Target: a maximum atomic spin moment of 0.6 μB, within 0.1 μB. Candidates: 12 crystals of space group P-4m2. I calculate them one by one with PBE, in VASP.

The mean nearest-neighbour distance of every candidate is already known from earlier calculations. I list them here.

```
candidate,mean nearest-neighbour distance (Å)
MnCoNi3Pd3,2.574
ZnCuO2,1.989
Co2PCl,2.217
MnFeNi4Pt2,2.595
Mn3Fe3Sn2N2,2.116
HfCoNi,2.556
RbAlCuN2,2.200
MnFeCo2Ni4,2.494
Mn3IrN,2.076
Li2VS2,2.428
Mn2Ni3Rh3,2.578
TiNbS4,2.446
```

My choice follows earlier results for crystals of space group P-4m2, in which the maximum atomic spin moment is mostly larger where the mean nearest-neighbour distance is larger.

The first calculation, for MnFeCo2Ni4, gives 3.2 μB. That is above the target. Next is Mn3IrN, with a smaller mean nearest-neighbour distance of 2.076 Å. Result: 2.7 μB. Too high. Moving to a smaller mean nearest-neighbour distance, the next choice is ZnCuO2 (1.989 Å), which yields 0.5 μB. Done: ZnCuO2, with 0.5 μB.